Which biaxial strain in the (001) plane gives Na2LiCo3O6 (C2/m) a mean nearest-neighbour distance of 1.9891 Å? The tolerance is 0.0040 Å. Runs with PET-OMat-S in UPET settle this. The permitted settings are -3, -1.5, 0, +1.5 and +3 %. Runs at other settings are not possible.

Run one is at +3 %. It gives 2.0245 Å. The value so far is too high. It is known that stretching a crystal usually moves its atoms apart. The next setting is chosen on the side this points to. That setting is +1.5 %. It gives 2.0185 Å. More of the same change is needed. At 0 % the value is 2.0116 Å. The last step fell short. Going on to -1.5 % gives 1.9954 Å. The trend is right but incomplete. The run at -3 %, further along, gives 1.9777 Å. No available setting meets the target of 1.9891 Å. The two neighbouring settings -3 % and -1.5 % bracket it. Both results fall outside the tolerance. The nearest is -1.5 %, which gives 1.9954 Å. Linear interpolation puts the target near -2.0 %.